At which biaxial strain in the (110) plane does HfC (rock salt) have a strain normal to the plane of 0.272 %? Tolerance 0.050 %. Runs use optB88-vdW in SIESTA. We can compute at -1, -0.5, +0.5 and +1 % and at no other settings.

First run at -1 %: 0.538 %. Value too high at this point. A crystal that is stretched in a plane usually gets thinner across it, so we try -0.5 % next. The run gives 0.268 %. That is within the tolerance. We stop here. Interpolation puts exactly 0.272 % at roughly -0.507 %.